The question is which of 13 crystals of four elements has a longitudinal speed of sound of 3.2 km/s, within 0.1 km/s. The longitudinal speed of sound is calculated with PET-OMat-S in UPET 0.3.1, for one candidate at a time.

The table below lists the mean atomic mass of each candidate. These values are already known.

| candidate | mean atomic mass (u) |
|---|---|
| Ag2Au3Pd4Sn3 (P-3m1) | 132 |
| ScAl2InN4 (P-42m) | 34 |
| NbVIr2O8 (Cmm2) | 55 |
| MgZn2Se2S (P-3m1) | 58 |
| Ti6NbCrC4 (P-6m2) | 40 |
| TaNi2PtSi4 (Pm) | 76 |
| ZrVCo4Si4 (C2/m) | 49 |
| Zr3Hf2NbN6 (P3m1) | 67 |
| Cu2B2Te3S (C2) | 70 |
| TiCoCu2Se4 (I-42m) | 69 |
| Ta2Cr3CN4 (Amm2) | 59 |
| PdIr3Si3Ge (Pm) | 105 |
| AlIn5As3P3 (Cm) | 77 |

Earlier work on crystals of four elements gives a rule. A higher mean atomic mass mostly means a lower longitudinal speed of sound. The search follows this rule.

First, NbVIr2O8 is calculated. The result is 6.5 km/s.

The result is too high. The next candidate is PdIr3Si3Ge, with a higher mean atomic mass of 105 u. It gives 4.9 km/s.

This lies above the target. A crystal with a higher mean atomic mass is tried next: Ag2Au3Pd4Sn3, at 132 u. The result is 3.2 km/s.

This is the crystal that was looked for. The search ends here.